Tuning the Young's modulus of Ta (bcc) through the share of Ta replaced by W

To find the share of Ta replaced by W at which Ta (bcc) attains a Young's modulus of 253 GPa, within 10 GPa, we performed a series of EAM calculations with LAMMPS 22 Jul 2025. Since runs are possible only at 0, 25, 50, 75 and 100 %, the answer is restricted to these values.

We began at 50 %, where the calculation yields 271 GPa.

The result lies above the target. Because one run alone does not indicate the direction of change, we carried out a second calculation at 75 %, which yields 338 GPa.

As the last step went in the wrong direction, we turned to the other side and calculated at 25 %, which gives 220 GPa.

The search closed without success. Of the two adjacent settings 25 % and 50 %, whose results enclose the target of 253 GPa, 50 % comes nearer with 271 GPa, but still lies outside the tolerance, as does the other. Interpolating linearly between them gives about 41 % for the target.